## Si5Ge3 (Cm): solving for the strain along [100] under uniaxial stress that yields a given volume per atom

At what strain along [100] under uniaxial stress does Si5Ge3 (Cm) reach a volume per atom of 20.78 Å³, to within 0.02 Å³? To find out, we run Tersoff calculations in LAMMPS at several settings. Calculations are possible at -1.5, -0.75, 0, +0.75 and +1.5 %, and at no other settings.

The first run, at +1.5 %, gives 21.14 Å³. We know that stretching a crystal usually gives it more volume. With the current value too high, the workflow steps to +0.75 % and obtains 21.05 Å³. Going by a straight line through the two latest results, the target should be at roughly -1.50 %. So we take -1.5 %, the nearest available, and obtain 20.77 Å³. Since the value is within the tolerance, the workflow stops at this point.